Which of 12 crystals with the cubic Laves structure has an elastic constant C12 of 35 GPa, within 5 GPa? The elastic constant C12 is calculated with SevenNet-0 in SevenNet 0.13.0, one candidate at a time.

The following values of mean nearest-neighbour distance come from earlier calculations on the candidates.

| candidate | mean nearest-neighbour distance (Å) |
|---|---|
| ZrMn2 | 2.6303 |
| ZrZn2 | 2.7723 |
| TaFe2 | 2.5374 |
| Co2Mo | 2.4855 |
| ThNi2 | 2.7342 |
| ScAl2 | 2.8368 |
| ThRh2 | 2.8644 |
| KP2 | 2.8849 |
| NaSb2 | 3.3661 |
| ZrV2 | 2.7518 |
| NaAs2 | 3.0483 |
| NaBi2 | 3.5159 |

Earlier data on crystals with the cubic Laves structure show that the elastic constant C12 is mostly lower where the mean nearest-neighbour distance is larger. This holds for crystals with the cubic Laves structure and directs the search. Co2Mo comes first and gives an elastic constant C12 of 233 GPa. The result exceeds the target. NaBi2, whose mean nearest-neighbour distance is larger at 3.5159 Å, follows and gives 25 GPa. A straight line through the last two points suggests a mean nearest-neighbour distance of about 3.4664 Å, so NaSb2, with 3.3661 Å, is next. It gives 35 GPa. This is the crystal that was looked for, and the search ends.